### Looking through films that contain sulfur for a given work function

Among 9 films that contain sulfur, one is sought whose work function is 3.59 eV within 0.06 eV. Calculations with r2SCAN in the unnamed plane-wave code are run on one candidate after another.

For reference, the table below gives the mean nearest-neighbour distance of the candidates, taken from earlier calculations.

| candidate | crystal structure | film | mean nearest-neighbour distance (Å) |
|---|---|---|---|
| Cd3SeS2(11-20) | P-3m1 | 5.8 Å | 2.696 |
| NiSbS(001) | P2_13 | 8.8 Å | 2.362 |
| V5S4(101) | I4/m | 5.9 Å | 2.294 |
| Ta2CS(11-20) | R-3m | 8.1 Å | 2.244 |
| CuAsS(001) | Pnma | 8.0 Å | 2.200 |
| ZrS(10-10) | NiAs type | 11.6 Å | 2.578 |
| Ni3S2(0001) | R32 | 4.8 Å | 2.178 |
| Sc6As2S(110) | C2/m | 10.6 Å | 2.621 |
| CeS(110) | – | 10 Å, Ce at the surface | 2.801 |

In earlier results for films that contain sulfur, the work function was mostly smaller where the mean nearest-neighbour distance was larger. This helps decide which candidate to try.

1. We start with V5S4(101) and get 3.84 eV.
2. The result is too high. We move to NiSbS(001), whose mean nearest-neighbour distance is larger at 2.362 Å, and get 4.70 eV.
3. Against the rule of thumb, NiSbS(001) ends up further from the target. The mean nearest-neighbour distance is not the only thing that matters here. Since the result is too high, we turn to Sc6As2S(110), which has a larger mean nearest-neighbour distance (2.621 Å). It gives 3.42 eV.
4. Drawing a straight line through the last two results, the target should lie near a mean nearest-neighbour distance of 2.587 Å. The closest remaining candidate is ZrS(10-10) (2.578 Å), which gave 3.60 eV.

That matches 3.59 eV within the tolerance, so this is our crystal.